For AlGa2P3 (I-4m2), the share of P replaced by As giving a maximum zone-centre vibration frequency of 429.3 cm⁻¹ within 1.0 cm⁻¹ is sought by calculation (PBEsol, the unnamed code). Only the following settings are open for runs: 0, 33.3, 50, 83.3 and 100 %.

Initial setting 100 %. Result: 372.7 cm⁻¹. The starting setting was the end of the available range, and its value was too low. The search can move in one direction only. Next: 50 %, giving 425.6 cm⁻¹.

Still short of the target. Next run further on, at 33.3 %: 431.7 cm⁻¹. Search ended without a match. The results for 33.3 % and 50 %, which are neighbouring settings, lie on either side of 429.3 cm⁻¹, both outside tolerance. 33.3 % is closest at 431.7 cm⁻¹. Interpolated setting for the target: about 40 %.

For reference, the full sequence of runs is tabulated below.

| share replaced (%) | max. vibration at Γ (cm⁻¹) |
|---|---|
| 100 | 372.7 |
| 50 | 425.6 |
| 33.3 | 431.7 |